We run SIESTA 5.4.2 with optB88-vdW at several values of the biaxial strain in the (001) plane until the volume per atom of MnPS3 (C2/m) lies within 0.05 Å³ of 20.86 Å³. Runs are possible only at 0, +0.8, +1.6 and +2.4 %, and the search therefore stays within this set.

At 0 %, the first calculation yields 20.48 Å³. The current value is too low. Since stretching a crystal usually gives it more volume, the search moves to +0.8 %, which gives 20.72 Å³. The last two runs define a line that meets the target at roughly +1.27 %. We take the nearest setting, +1.6 %, and get 20.97 Å³. Between the adjacent settings +0.8 % and +1.6 % the result passes the target of 20.86 Å³, but neither value is close enough. The best available is +1.6 %, which gives 20.97 Å³. A linear estimate puts the target at about +1.25 %.